Screening crystals that contain beryllium for a set elastic constant C33

Among 10 crystals that contain beryllium, we search for one with an elastic constant C33 of 430 GPa, within 6 GPa, calculating each candidate in turn with PET-MAD-S 1.6 in UPET 0.3.1.

The table below shows the formation energy of every candidate, taken from earlier calculations.

| candidate | structure | formation energy (eV/atom) |
|---|---|---|
| K4BeAsP | R3m | -0.5454 |
| BeAg2GeS4 | I-42m | -0.5232 |
| Be2PbP2 | P-3m1 | -0.2004 |
| LiBeAs | P6_3/mmc | -0.5441 |
| BeCdTeSe | P3m1 | -0.4917 |
| Be2Cd2HgSe5 | P3m1 | -0.6119 |
| Be4CdS5 | R3m | -1.0708 |
| BeAgSb | P6_3mc | 0.1945 |
| MgZn2BeS4 | R3m | -1.1878 |
| CaBe2N2 | P-3m1 | -1.2008 |

Earlier data on crystals that contain beryllium suggest that the formation energy and the elastic constant C33 move apart: a higher formation energy mostly comes with a lower elastic constant C33. The choice of candidates follows this. BeAgSb goes first, with an elastic constant C33 of 92 GPa. The result falls short. The next candidate, CaBe2N2, has a lower formation energy of -1.2008 eV/atom and yields 433 GPa. That matches the target of 430 GPa, and the search ends after two runs.